We searched for the pressure at which CaS (rock salt) had a mean nearest-neighbour distance of 2.847 Å, allowing a deviation of 0.002 Å. All runs used r2SCAN in VASP 6.6.1. We restricted ourselves to 0, 0.5, 1, 1.5 and 2 GPa, because no calculations could be carried out at any other setting.

The first run, at 0 GPa, gave 2.852 Å. We were too high at this stage. Since pressure usually brings the atoms closer together, we moved to 1 GPa, on the side that should correct this. That run gave 2.837 Å.

The last two runs defined a straight line, which met the target at about 0.33 GPa. We chose 0.5 GPa as the nearest setting, and it gave 2.844 Å. The results for 0 GPa and 0.5 GPa lay on either side of the target of 2.847 Å, but each was outside the tolerance. Because 0 GPa and 0.5 GPa were adjacent settings, the search stopped here. The nearest result came from 0.5 GPa, at 2.844 Å. Interpolating linearly, we found that the target would be met at about 0.31 GPa.